At which biaxial strain in the (100) plane does the minimum direct gap of Li2TaNbO6 (C2) reach 3.81 eV, within 0.01 eV? To answer this, we ran LDA calculations in SIESTA. The structures used here come from an earlier relaxation with r2SCAN. Keep in mind that results exist only at -1, 0, +1 and +2 %.

Starting at 0 %, we get 3.71 eV.
The target is higher than that, but one point isn't enough to know which way to go. A run at -1 % gives 3.64 eV.
A linear estimate from the last two runs points to about +1.4 %. We use +1 %, the closest setting available, and get 3.79 eV.
The last step went the right way but not far enough, so the next run goes further, to +2 %. It gives 3.82 eV.
That is within the tolerance, so the search stops here.